The mean nearest-neighbour distance of W2MoSi6 (C2/m) depends on the biaxial strain in the (010) plane. Target: 2.583 Å, tolerance 0.002 Å. Each run is a PBEsol calculation in the unnamed plane-wave code. We can run at -1, -0.5, 0, +0.5 and +1 % and at no other setting.

Start at 0 %. Result: 2.591 Å. The last result was too high. The next step follows because stretching a crystal usually moves its atoms apart. It is −1 %, which gives 2.571 Å.

The last two points, joined by a straight line, hit the target near −0.40 %. Next run: −0.5 %. Result: 2.582 Å. This is within the tolerance. The search ends after three runs.